### Identifying a crystal with a specified elastic constant C44 among crystals of space group Pm-3m

We looked for an elastic constant C44 of 121 GPa, within 5 GPa, among 8 crystals of space group Pm-3m. One candidate at a time was calculated with BEEF-vdW in VASP 6.6.1. Earlier calculations provide the mean nearest-neighbour distance for every candidate. These values are given in the following table.

| candidate | mean nearest-neighbour distance (Å) |
|---|---|
| Y3GaO | 2.5532 |
| Ca3GeO | 2.5781 |
| Ti4C3N | 2.1566 |
| Y3AlO | 2.5644 |
| Y3ScO | 2.6419 |
| Ba3InO | 3.0036 |
| MgHf3N4 | 2.2516 |
| Y3InO | 2.5984 |

The search is guided by a trend seen in earlier results for crystals of space group Pm-3m. In these, a larger mean nearest-neighbour distance is mostly accompanied by a lower elastic constant C44.

The first candidate was Ti4C3N, with an elastic constant C44 of 185 GPa.

With the result above the target, we turned to Y3GaO, whose mean nearest-neighbour distance of 2.5532 Å is larger. It yielded 44 GPa.

A straight line through the last two results puts the target at a mean nearest-neighbour distance of about 2.3366 Å. Of the remaining candidates, MgHf3N4 comes nearest, at 2.2516 Å, and it gave 163 GPa.

After three runs, no candidate met the search criterion. The values obtained, together with the selection rule, place the mean nearest-neighbour distance of the sought crystal between 2.2516 Å and 2.5532 Å. No remaining untested crystal has a mean nearest-neighbour distance in that range. The nearest value, 163 GPa, was obtained for MgHf3N4.